**Search for a target band gap among crystals of three elements**

The question was which of 15 crystals of three elements had a band gap of 1.115 eV, within 0.100 eV. I calculated the band gap for one candidate at a time with WC in Quantum ESPRESSO 7.5. Before these runs, the structures had already been relaxed with PBEsol.

I already had the mean atomic mass for all candidates:

```
candidate  structure  mean atomic mass (u)
ZrHfO4         P-4m2                    56
MgTiO3           R-3                    24
Hf3CN2        I4/mmm                    96
CdAs2O6        P-31m                    40
ZrGeO4         P-4m2                    38
Mg2SeS         P-4m2                    40
KCdSb         P6_3mc                    91
Si4GeC5        I-4m2                    25
MgMn2Co        F-43m                    48
Sr2RhO4       I4/mmm                    49
Al2SbAs         P3m1                    63
LaScS3          Pnma                    56
TaW2N3           R32                    98
Cd2SeS         P-4m2                    84
RbBiS2          R-3m                    90
```

Earlier results for crystals of three elements showed that those with a higher mean atomic mass mostly had a smaller band gap, so I used that to guide the choice. I started with Si4GeC5, which gave 1.284 eV. That was too high, so I took a crystal with a higher mean atomic mass next: ZrGeO4, with a mean atomic mass of 38 u. It gave 1.048 eV. With this crystal inside the tolerance, the search was complete after two runs.